# Search over biaxial strain in the (001) plane for a chosen strain normal to the plane of Cu12Sn3Sb (Pmm2)

At which biaxial strain in the (001) plane does the strain normal to the plane of Cu12Sn3Sb (Pmm2) come to -2.065 %, within 0.200 %? This was determined from PET-OMat-S calculations in UPET. Only a fixed set of settings can be used for the runs, namely -1.5, -0.75, +0.75 and +1.5 %.

At -0.75 %, a value of 1.156 % is obtained.

The value so far is too high. Since a crystal that is stretched in a plane usually gets thinner across it, the next run uses +1.5 %, which gives -2.099 %. That lies within the tolerance, and no further runs were needed.